### The band gap of crystals that contain tellurium and the search for a given value

Which of 14 crystals that contain tellurium has a band gap of 3.468 eV, within 0.090 eV? To find out, I calculated the band gap of the candidates one at a time with PBEsol0 in VASP 6.6.1. Before these calculations, the structures were relaxed with PBE. The table below lists the mean atomic mass of each candidate, which was known beforehand:

```
candidate            mean atomic mass (u)
ZnIn2Te4 (I-4)                     115.06
ZnGaInTe4 (I-4)                    108.62
SrTe2 (Pa-3)                       114.27
K2Te (antifluorite)                 68.60
CaTe2 (Pa-3)                        98.43
HgCdTe2 (F-43m)                    142.05
Al2CdTe4 (I-4)                      96.68
Sn4PbTe4S (R3m)                    122.45
MgTe2 (Pa-3)                        93.17
In8Te6SeS (Cmm2)                   112.20
ZnGa2Te4 (I-4)                     102.18
Ga2CdTe4 (I-4)                     108.89
Mg2TeS (P3m1)                       52.07
HgCdTe2 (Ima2)                     142.05
```

In earlier results for crystals that contain tellurium, the mean atomic masses and band gaps mostly move in opposite directions, a higher mean atomic mass going with a smaller band gap. I used this when choosing among the candidates.

I began with HgCdTe2 (Ima2), whose band gap came out as 1.044 eV.

This value is too low. A lower mean atomic mass was called for, so I chose K2Te, at 68.60 u, which gave 3.483 eV.

The search can stop here, as this crystal matches the target value, 3.468 eV.